Which of 11 films with (100) faces has an ionisation energy of 7.9 eV, within 0.2 eV? We calculate the ionisation energy one candidate at a time with HSE06@PBE in GPAW. All structures had previously been relaxed with PBEsol, a different method from the one used for the properties. For each candidate, the band gap has already been calculated, and these values are collected in the following table.

| candidate | crystal structure | film | band gap (eV) |
|---|---|---|---|
| AlGaS3(100) | C2/m | 7.6 Å | 1.80 |
| Mg4ZnO5(100) | – | 13 Å, Mg at the surface | 1.78 |
| Mg5ZnO6(100) | – | 13 Å, Mg at the surface | 4.92 |
| Ag3PS4(100) | Pmn2_1 | 3.8 Å | 2.95 |
| MgF2(100) | rutile | 6.9 Å | 8.70 |
| SrZnNF(100) | P4/nmm | 5.5 Å | 1.74 |
| HfO2(100) | P4_2/nmc | 3.6 Å | 5.65 |
| InHO2(100) | Pmn2_1 | 6.6 Å | 3.39 |
| ZnCd2SeS2(100) | I-4m2 | 6.1 Å | 2.46 |
| MgTaNbO6(100) | P-42_1m | 9.5 Å | 4.87 |
| BaLiGaP2(100) | I-4m2 | 7.9 Å | 0.68 |

Previous results for films with (100) faces suggest that their ionisation energy mostly rises with the band gap, being higher where the band gap is larger. This relation guided which candidates were tried.

Starting with BaLiGaP2(100), the calculated ionisation energy is 4.2 eV. The result is below the target, so MgTaNbO6(100), with a larger band gap of 4.87 eV, is calculated next and gives 9.2 eV. The straight line through the last two points reaches the target at a band gap near 3.78 eV, and InHO2(100), whose band gap of 3.39 eV is closest among those left, yields 8.0 eV. This is the crystal that was sought, and the search ends here.